Task: among 13 films that contain indium, identify one whose surface energy is 0.57 J/m² to within 0.02 J/m². The surface energy is obtained with PBEsol calculations in VASP, one crystal at a time. From earlier calculations, the mean nearest-neighbour distances of the candidates are as follows.

| candidate | crystal structure | film | mean nearest-neighbour distance (Å) |
|---|---|---|---|
| InAgSe2(11-20) | R-3m | 9.9 Å | 2.69 |
| GaIn3Bi4(001) | I-42m | 4.9 Å | 2.98 |
| Ga2InAs2P(100) | I-4m2 | 6.1 Å | 2.45 |
| Al2InAs2P(010) | Cm | 4.1 Å | 2.38 |
| In2Ni3Sb2(001) | C2/m | 14.9 Å | 2.52 |
| Ga3InSbAs3(010) | Cm | 6.3 Å | 2.50 |
| AlIn2Sb2As(010) | Imm2 | 6.6 Å | 2.66 |
| InPd2Sb(100) | Pmn2_1 | 3.9 Å | 2.63 |
| InP(110) | zinc blende | 14.5 Å | 2.53 |
| AlIn4As5(11-20) | R3m | 4.2 Å | 2.54 |
| AlIn3P4(11-20) | P3m1 | 10.2 Å | 2.45 |
| In4Cu(110) | Ccce | 8.2 Å | 2.59 |
| YSc2InN4(010) | C2/m | 4.9 Å | 2.19 |

In earlier results for films that contain indium, the mean nearest-neighbour distance and surface energy mostly move in opposite directions, a larger mean nearest-neighbour distance going with a lower surface energy. This shapes the choice. The calculation for In4Cu(110), taken first, gives 0.66 J/m². The result is too high, so a crystal with a larger mean nearest-neighbour distance comes next: InPd2Sb(100), with a mean nearest-neighbour distance of 2.63 Å. It gives 1.01 J/m². InPd2Sb(100) does not follow the rule of thumb: its result lies further from the target. Other factors besides the mean nearest-neighbour distance matter, and we continue. Since the value exceeds the target, we choose a larger mean nearest-neighbour distance: InAgSe2(11-20) (2.69 Å), which gives 0.58 J/m². That is close enough to the target, so this crystal is the answer.